## A crystal with a set elastic constant C11, sought among crystals of four elements

Target: an elastic constant C11 of 20.0 GPa, within 5.0 GPa, among 12 crystals of four elements. Each candidate is calculated in turn with optB88-vdW in CP2K 2026.2. The candidates and their mean nearest-neighbour distance, taken from earlier calculations:

```
candidate           mean nearest-neighbour distance (Å)
CsRbICl (P4mm)                                     3.48
Al3BAs2P2 (P3m1)                                   2.27
SnPbTeS (P4/mmm)                                   3.14
AlIn2Sb2As (I-4m2)                                 2.71
ZrWTe2S2 (P-6m2)                                   2.72
AlIn2Sb2P (I-4m2)                                  2.67
ReWSe2S2 (P-6m2)                                   2.50
AlGaSbAs (P3m1)                                    2.56
AlInAsP (P3m1)                                     2.50
CsKHCl (P4mm)                                      2.78
BiSbTe2Se (R3m)                                    3.08
AlGa2As2P (I-4m2)                                  2.44
```

Among crystals of four elements, a larger mean nearest-neighbour distance has mostly gone with a lower elastic constant C11 in earlier results. The choice is guided by this.

A first calculation, for AlGa2As2P, gives 132.0 GPa. The value lies above the target. A larger mean nearest-neighbour distance is therefore sought, and SnPbTeS, at 3.14 Å, gives 75.8 GPa. Above target, so the next candidate has a larger mean nearest-neighbour distance: CsRbICl at 3.48 Å, giving 22.2 GPa. This crystal meets the target. The search was completed in three runs.